Crystals of space group P2_1: picking one by its formation energy

We have 8 crystals of space group P2_1 and want one whose formation energy is −0.7676 eV/atom, give or take 0.1000 eV/atom. We calculate the formation energy for one candidate after another with LDA in SIESTA.

We know the mean nearest-neighbour distance of every candidate from earlier calculations. The table shows them.

```
candidate	mean nearest-neighbour distance (Å)
IrMoGe2	2.47
ZrNbO4	2.05
HfNbO4	2.05
PdRuGe2	2.49
MgCd2Se2S	2.50
CoPdGe2	2.39
ZrHfO4	2.06
CoIrSi2	2.34
```

Here the mean nearest-neighbour distance helps us. For crystals of space group P2_1, earlier results show that a larger mean nearest-neighbour distance mostly means a higher formation energy, so we pick candidates accordingly.

1. We begin with ZrHfO4 and get −4.0726 eV/atom.
2. Since we're below the target, we try IrMoGe2, with its larger mean nearest-neighbour distance of 2.47 Å. It gives −0.1639 eV/atom.
3. We take a linear estimate through the last two results: a mean nearest-neighbour distance of about 2.41 Å. The best match left is CoPdGe2, at 2.39 Å, which gives −0.2369 eV/atom.
4. That is too high, so we pick a crystal with a smaller mean nearest-neighbour distance: CoIrSi2, at 2.34 Å, which gives −0.6927 eV/atom.

This crystal fits −0.7676 eV/atom, and the search ends here after four runs.